The task is to determine the biaxial strain in the (100) plane at which the minimum direct gap of BaTiO3 (P4mm) reaches 2.253 eV, within 0.004 eV. This is addressed by calculations with PW91 in PySCF 2.15.1. All crystal structures had been relaxed with PBEsol before the present calculations were made. Calculations are available only at the following settings: 0, +0.8, +1.6 and +2.4 %.

The first run, at +1.6 %, gives 2.284 eV. This is above the target. As a single run does not show in which direction to move, a second run is made at 0 %. It gives 2.220 eV. A linear estimate from the last two runs places the target near +0.83 %. The run is therefore made at +0.8 %, the closest available setting, and gives 2.254 eV. This meets the tolerance, and the search is complete after three runs.